## Choosing biaxial strain in the (0001) plane to set the volume per atom of WMoO4 (P-6m2)

Using LDA in GPAW 26.7.0, I look for the biaxial strain in the (0001) plane at which WMoO4 (P-6m2) reaches a volume per atom of 10.498 Å³, within 0.030 Å³. I can run calculations only at the following settings: -3, -2, -1 and 0 %.

I start at 0 % and obtain 10.997 Å³. So far the result is too high. Because stretching a crystal usually gives it more volume, the next run used -2 %. It gives 10.656 Å³.

Drawing a straight line through the last two results puts the target near -2.9 %. At -3 %, the nearest setting, I obtain 10.486 Å³. This meets the target within the tolerance, which ends the search after three runs.